For ZnTe (zinc blende), the density depends on the biaxial strain in the (001) plane. The aim is to find the setting that gives 5.457 g/cm³ within a tolerance of 0.005 g/cm³, and SevenNet-0 calculations in SevenNet 0.13.0 are used for this. The settings at which a calculation may be performed are restricted to -1, 0, +1 and +2 %.

The first run, at 0 %, gives 5.419 g/cm³.

It is known that stretching a crystal usually lowers its density. With the current value too low, the setting is therefore moved to -1 %, and 5.459 g/cm³ is obtained. This value is accepted, as it lies within the tolerance of the target.